Which of the crystals that contain silicon has the wanted minimum direct gap

Which of 12 crystals that contain silicon has a minimum direct gap of 3.543 eV, within 0.200 eV? The minimum direct gap is calculated with LAK in VASP, one candidate at a time. The crystal structures were relaxed beforehand with r2SCAN. The mean atomic mass of each candidate is already known:

```
candidate     structure  mean atomic mass (u)
SiGe2Sn              Pm                  73.0
Si5GeP8              Pm                  32.9
Si5Sn3               Pm                  62.1
SiC         zinc blende                  20.0
Si7SnC8             R3m                  25.7
Si3Ge2             Imm2                  45.9
HfSiO4            P-6m2                  45.1
SnSiO4             Cmmm                  35.1
SiGe3O8            P2/m                  31.2
SiGe4Sn           I-4m2                  72.9
Si3Ge2PbC2           Pm                  57.6
Si13Ge               Cm                  31.3
```

In earlier results for crystals that contain silicon, mean atomic mass and minimum direct gap mostly move in opposite directions. A candidate with a higher mean atomic mass is therefore expected to have a smaller minimum direct gap.

Starting with Si3Ge2 gives 0.935 eV.

Below the target. SiC has a lower mean atomic mass, 20.0 u, and gives 5.537 eV.

A straight line through the last two results puts the target at a mean atomic mass of about 31.2 u. SiGe3O8 comes nearest among those left, at 31.2 u, and gives 3.479 eV.

This crystal meets the target of 3.543 eV, and the search ends after three runs.